### Finding the share of Al replaced by Ga that gives ZrHf2Al (Pmm2) a set lattice parameter c

The lattice parameter c of ZrHf2Al (Pmm2) depends on the share of Al replaced by Ga. We look for the setting that gives 5.284 Å, within 0.004 Å. Each run uses r2SCAN in VASP. The runs exist for 0, 25, 50, 75 and 100 %, and for no other settings.

We begin with 50 %. This gives 5.300 Å. This is above the target. We do not yet know the direction, so a second run at 0 % follows. It yields 5.335 Å.

We draw a straight line through the last two results. It hits the target near 73 %. We run at 75 %, the closest setting, and get 5.282 Å. This lies within the tolerance of the target, so the search ends.